## Finding the biaxial strain in the (0001) plane that sets the volume per atom of Al2Ga3InN6 (P3m1)

The target is a volume per atom of 11.60 Å³ for Al2Ga3InN6 (P3m1), with a tolerance of 0.04 Å³. The biaxial strain in the (0001) plane is varied, and each setting is calculated with PBE in VASP. Only the values -2.4, -1.2, 0, +1.2 and +2.4 % can be sampled in the calculations.

At -1.2 %, the first run gives 11.84 Å³. The value so far is too high. We know that stretching a crystal usually gives it more volume. The next run therefore used -2.4 %. It gave 11.62 Å³. The value is within the tolerance. No further runs are needed. The search took two runs.